The task is set for Ge3N4 (I-43d). At which share of Ge replaced by Si does its band gap come to 3.89 eV, within 0.10 eV? Calculations with PBEsol in VASP are used to answer this. The runs are limited to 0, 16.7, 50, 83.3 and 100 %.

The first run is made at 50 %. It gives 2.94 eV.

This is too low. From one run, the direction is not known. So a second run is made at 0 %. It gives 1.89 eV.

A straight line through the last two runs reaches the target at about 95 %. The nearest available setting is 100 %. It gives 3.95 eV.

This lies within the tolerance of the target. The search is finished after three runs.